Searching crystals that contain indium for a target maximum zone-centre phonon frequency without LO shift

I looked for a crystal among 13 crystals that contain indium with a maximum zone-centre phonon frequency without LO shift of 586.4 cm⁻¹, give or take 20.0 cm⁻¹. Each candidate was calculated in turn with PET-OMAD-S in UPET. Earlier calculations already give the bulk modulus for all candidates. Here they are:

```
candidate           bulk modulus (GPa)
In3Au2Bi (R3m)                   65.37
Y3Sc2InSb6 (P3m1)                62.05
InBSb2 (P3m1)                    55.91
In3As2P (Imm2)                   56.25
Sc2AlIn2N5 (R3m)                191.97
InAg (P6/mmm)                    66.38
Sr2VInO6 (P4/mmm)               148.61
ScGaInN3 (P3m1)                 194.01
AlGaInAs3 (P3m1)                 59.74
InAg3 (Cu3Au type)               93.88
Y2ScInN4 (R-3m)                 167.75
AlIn2N3 (P-3m1)                 188.38
LuInN2 (P4/mmm)                 133.35
```

For crystals that contain indium, earlier results point to a pattern: a higher bulk modulus usually comes with a higher maximum zone-centre phonon frequency without LO shift. That is what I went by here.

I started with ScGaInN3, which gives 618.9 cm⁻¹. Since the result is above the target, I picked AlIn2N3, with a lower bulk modulus of 188.38 GPa. Its result is 591.1 cm⁻¹. That matches the target of 586.4 cm⁻¹ within the tolerance, so this crystal is the one, found after two runs.